We search 13 crystals that contain aluminium for a band gap of 0.929 eV, within 0.100 eV. Candidates are calculated one by one with PBEsol+D3(BJ) in GPAW. Before these calculations, each structure was relaxed with PBEsol. The mean atomic mass is already known for each candidate.

| candidate | mean atomic mass (u) |
|---|---|
| GaAlSb2 (P3m1) | 85.06 |
| AlGaIn2S6 (R3) | 51.87 |
| AlGa2In2As5 (I-4m2) | 77.07 |
| Al3AsP2 (P3m1) | 36.30 |
| Al2InAs2P (P3m1) | 58.27 |
| Al2In3SbAs4 (Cm) | 81.99 |
| Al2AsPO8 (I-4) | 23.99 |
| GaAl3N4 (Pm) | 25.84 |
| AlGaInN3 (Cm) | 42.26 |
| Al6GaBN8 (Pm) | 22.16 |
| AlGaO3 (R-3c) | 28.94 |
| Al3Ga5N8 (P3m1) | 33.85 |
| AlGa2In2As5 (C2) | 77.07 |

Earlier results on crystals that contain aluminium show mean atomic mass and band gap moving in opposite directions in most cases. So a higher mean atomic mass points to a smaller band gap. Starting with GaAl3N4, we obtain 3.513 eV. This lies above the target. We move to a higher mean atomic mass and pick Al2InAs2P (58.27 u). It gives 0.863 eV. The target was 0.929 eV, and this crystal meets it. We stop after two runs.